The aim is to find the biaxial strain in the (11-20) plane at which the mean nearest-neighbour distance of CoGe (R-3m) reaches 2.418 Å, within 0.001 Å, using PBEsol calculations in VASP 6.6.1. For now, the runs are limited to the settings -0.5, 0, +0.5 and +1 %.

At 0 %, the first result is 2.430 Å. Our value at this stage is too high, and stretching a crystal usually moves its atoms apart. The next setting is therefore −0.5 %, with a result of 2.418 Å. This lies within the tolerance, so the search ends here.